### Picking from crystals that contain vanadium by net spin moment per atom

Candidates are 9 crystals that contain vanadium. Want net spin moment per atom at 0.724 μB, within 0.020 μB. PBEsol in PySCF, one at a time. Density of states near the Fermi level of the candidates, from earlier calculations:

| candidate | structure | DOS within 0.2 eV of the Fermi level (states/eV per atom) |
|---|---|---|
| V2SbTe | P-6m2 | 0.7 |
| NbVO4 | Cmmm | 0.6 |
| Ba2VSbO6 | P4/mmm | 0.3 |
| Ba2TaVO6 | P4/mmm | 0.3 |
| VZn4N4 | P-43m | 0.4 |
| Ba2NbVO6 | P4/mmm | 0.3 |
| LiLaVAs2 | Pmmm | 0.6 |
| VSn2 | P6_422 | 0.6 |
| NdVO3 | cubic perovskite | 1.3 |

Among crystals that contain vanadium, earlier results link a higher density of states near the Fermi level to a larger net spin moment per atom in most cases. The choice follows this.

1. NbVO4 first. Result: 0.301 μB.
2. This is below the target, so a crystal with a higher density of states near the Fermi level is next: NdVO3, with 1.3 states/eV per atom. It gives 0.724 μB.

The crystal we looked for is found. The search ends.